**Finding the pressure that gives In3Co4Au (P-6m2) a chosen volume per atom**

We want to know at which pressure the volume per atom of In3Co4Au (P-6m2) comes to 15.864 Å³, allowing a deviation of 0.050 Å³. Calculations with PBEsol in the unnamed code give the answer. You may choose only among 0, 2.5, 5 and 7.5 GPa, since no other settings can be run.

The search begins with a run at 7.5 GPa, which gives 15.243 Å³.

At this point the value is too low. It is known that pressure lowers the volume per atom, so the search moves to 2.5 GPa. The result there is 15.856 Å³. This meets the tolerance, and the search finishes.